A search over strain along [0001] under uniaxial stress for a given band gap in AlGaSbAs (R3m)

We want to find the strain along [0001] under uniaxial stress at which AlGaSbAs (R3m) has a band gap of 0.42 eV, within 0.01 eV. The runs are done with PBEsol, using VASP 6.6.1. The calculations are limited to a fixed set of settings, namely -2, -1, 0, +1 and +2 %, and no values in between are available.

We begin at 0 % and obtain 0.38 eV. The value is below the target. With a single point the direction is not yet known, so a second run follows at −2 %. It gives 0.44 eV.

Treating the last two runs as lying on a straight line, the target falls at about −1.3 %. At −1 %, the nearest available setting, we find 0.42 eV. This result is within the tolerance, so the search is finished.

Set out in sequence, the runs just described are as follows.

```json
[
  {"strain (%)": 0, "band gap (eV)": 0.38},
  {"strain (%)": -2, "band gap (eV)": 0.44},
  {"strain (%)": -1, "band gap (eV)": 0.42}
]
```